Among 15 crystals that contain zinc, we look for one with a minimum direct gap of 3.9 eV, within 0.1 eV. We calculate candidates one by one with MS2 in GPAW. r2SCAN supplies the relaxed structures on which these calculations rest.

For each candidate, the table gives the known mean atomic mass.

| candidate | mean atomic mass (u) |
|---|---|
| ZnGaCuSe3 (Cm) | 72.6 |
| MgZn2O3 (I-4m2) | 33.8 |
| ZnCd3Se4 (Pm) | 89.8 |
| CaZn2O3 (I-4m2) | 36.5 |
| Zn3Cd3SeS5 (P3m1) | 64.4 |
| CaZnO2 (P-6m2) | 34.4 |
| Zn3TeSeS (P3m1) | 72.5 |
| NaZnF3 (Pnma) | 29.1 |
| Cs2ZrZn3F12 (R-3m) | 43.4 |
| SrZn2P2 (P-3m1) | 56.1 |
| ZnS (NiAs type) | 48.7 |
| ZnAg2SnS4 (I-42m) | 66.0 |
| ZnCu2GeSe2S2 (Fmm2) | 60.9 |
| ZnIn4CdO8 (F-43m) | 54.6 |
| K4ZnAsP (R3m) | 46.8 |

Earlier results for crystals that contain zinc show that those with a higher mean atomic mass mostly have a smaller minimum direct gap. We use this to guide the choice.

The first candidate is CaZn2O3. It gives 1.5 eV. The result falls short, so we pick MgZn2O3, whose mean atomic mass is lower at 33.8 u. We obtain 1.5 eV. We need a higher value, so we choose NaZnF3, with a lower mean atomic mass of 29.1 u. Its result is 4.0 eV. This crystal meets the requirement, and we end the search.